Search over the share of Ge replaced by Sn for Ge (diamond), target lattice parameter a 6.556 Å, tolerance 0.040 Å. Method r2SCAN+rVV10, program VASP. Runs can be set up at 0, 37.5, 50, 75 and 100 %. Intermediate settings are not possible.

First run at 37.5 %: 6.003 Å. Result too low, direction unknown from one point. Run at 75 % gives 6.328 Å. Right direction, too short a step. Run at 100 %: 6.537 Å. That meets the target 6.556 Å within tolerance. Search stopped after three runs.